The task here is to find the biaxial strain in the (110) plane at which the in-plane stress of LiNi2Sn (Heusler) comes to -4.488 GPa, within 0.400 GPa. We answer it by calculation with PBE in SIESTA. For this question the available settings are -2, -1, +1 and +2 %, and the answer must be drawn from among them.

The search starts at +1 %, where the calculation gives 1.860 GPa. The value so far is too high. Since more stretching needs more tensile stress, the next setting lies on the side that corrects this, and it is -2 %. It gives -4.230 GPa. With this result inside the tolerance, the search is complete. It took two runs.